We look for a Fermi velocity of 4.5 ×10⁵ m/s, within 0.2 ×10⁵ m/s, among 8 crystals that contain boron. One crystal is calculated at a time. The method is SCAN, and the program is VASP 6.6.1.

Earlier calculations give the volume per atom for every candidate. They are listed here.

```
candidate       volume per atom (Å³)
BSbN2 (P-4m2)                 10.380
VB2 (P6/mmm)                   7.716
TaB2 (P6/mmm)                  9.040
MoB2 (P6/mmm)                  8.709
ScB2 (P6/mmm)                  9.985
NbVB (P3m1)                   12.974
ScBN2 (P4/mmm)                 9.300
NbB2 (P6/mmm)                  9.185
```

Candidates are chosen with one trend in mind. In earlier results for crystals that contain boron, those with a larger volume per atom mostly show a lower Fermi velocity. The search starts with MoB2. The result is 6.8 ×10⁵ m/s. This lies above the target. Next is BSbN2, whose volume per atom is larger, at 10.380 Å³. Its result is 4.3 ×10⁵ m/s. The result is within the tolerance of the target. This crystal is the answer, found after two runs.